Among 9 crystals that contain indium, which reaches a density of 7.3 g/cm³ to within 0.1 g/cm³? Calculations with MACE at the MACE-MPA-0 level, one crystal at a time, decide it.

Each candidate with its known mean atomic mass:

\begin{tabular}{lr}
\hline
candidate & mean atomic mass (u) \\
\hline
La2TiInO6 (P4/mmm) & 54 \\
GaInAg2Se4 (Ama2) & 90 \\
In2SeS (P4/mmm) & 85 \\
GaIn3S4 (Cmmm) & 68 \\
InCuSn2 (P4/mmm) & 104 \\
AlGaIn2Sb4 (Pm) & 102 \\
InAg4Bi (P-6m2) & 126 \\
ScAl2InO6 (R32) & 31 \\
Ga5In3SbAsP6 (Cm) & 67 \\
\hline
\end{tabular}

Following earlier results for crystals that contain indium, in which a higher mean atomic mass mostly came with a higher density, the choice is made accordingly. The search begins with GaIn3S4, at 5.0 g/cm³. Since the value is too low, we pick InCuSn2 with its higher mean atomic mass (104 u) and obtain 7.3 g/cm³. The target, 7.3 g/cm³, is met within tolerance, so the search ends with this crystal after two runs.